ZnS (wurtzite): the isotropic strain at which a target band gap is reached

It is to be determined at which isotropic strain a band gap of 2.23 eV ± 0.02 eV is obtained for ZnS (wurtzite). PBE calculations are run in the unnamed plane-wave code for this. The runs are restricted to -3, -2.4, -1.8, -1.2, -0.6 and 0 %.

A starting run at 0 % yields 2.08 eV. Too low a value was returned by the first run, made at an extreme setting. This left settings on a single side, of which −0.6 % was taken next. It gave 2.16 eV. Linear estimation from the last two runs points to about −1.12 %, so −1.2 % is used as the nearest setting. This yields 2.24 eV. The result lies close enough to the target, and no further runs are needed. In total, three runs were made.